Identifying a crystal with a specified elastic constant C44 among crystals that contain hafnium

Calculations with PET-OMAD-S+D3(BJ) in UPET 0.3.1 were used to find which of 8 crystals that contain hafnium has an elastic constant C44 of 75.0 GPa, within 3.0 GPa. We calculated one candidate at a time.

For each candidate, the formation energy has been calculated previously. The values are collected below.

| candidate | structure | formation energy (eV/atom) |
|---|---|---|
| Hf3Ge3N8 | P-6 | -0.843 |
| Hf3Ge3N8 | R-3m | -0.926 |
| Hf2SiN4 | I-42d | -1.590 |
| HfSiC2 | P6_3mc | -0.032 |
| BaHfS3 | P4mm | -2.004 |
| HfSiC2 | R3m | 0.000 |
| Hf2Si3C5 | P3m1 | -0.100 |
| Hf3Si3N8 | P-6 | -1.310 |

The search is guided by a trend seen in earlier results for crystals that contain hafnium. In these, a higher formation energy is mostly accompanied by a lower elastic constant C44.

Hf3Ge3N8 (P-6) was calculated first and gave an elastic constant C44 of 33.5 GPa. The value was too low. The next candidate, Hf2SiN4, has a lower formation energy of -1.590 eV/atom, and it gave 117.2 GPa. Drawing a straight line through the last two results gives a formation energy of about -1.213 eV/atom for the target. We chose Hf3Si3N8, at -1.310 eV/atom, and obtained 47.9 GPa. After three runs, no candidate met the search criterion. The values obtained, together with the selection rule, place the formation energy of the sought crystal between -1.590 eV/atom and -1.310 eV/atom. No remaining untested crystal has a formation energy in that range. The nearest value, 47.9 GPa, was obtained for Hf3Si3N8.